One by one, 8 crystals that contain thallium are calculated with PET-OMat-S in UPET, with the goal of finding a volume per atom of 12.20 Å³ within 1.00 Å³.

The table below lists the mean atomic mass of each candidate, which is already known.

```
candidate            mean atomic mass (u)
CsTlI3 (Fm-3m)                        144
GaTlTeSe (Fmmm)                       120
LiTlO2 (I4_1/amd)                      61
La3Sc3Tl2C2 (P-4m2)                    98
LaMgTl (P-62m)                        123
TlFe3Se3 (P6_3/m)                      87
RbTlSn2I6 (P4/mmm)                    129
RbTlCl3 (Fm-3m)                        79
```

Earlier results give a useful pointer here: among crystals that contain thallium, those with a higher mean atomic mass tend, in most cases, to have a larger volume per atom as well.

A first calculation on GaTlTeSe yields 30.32 Å³. This is too high, so a crystal with a lower mean atomic mass is chosen next: RbTlCl3, with a mean atomic mass of 79 u. It gives 35.64 Å³. The result for RbTlCl3 moved away from the target, against the rule of thumb, so the mean atomic mass is evidently not all that matters. The search continues. Being above the target, this result leads us to LiTlO2, which has a lower mean atomic mass of 61 u. The calculation returns 12.52 Å³. This crystal is therefore the one being looked for, and the search stops.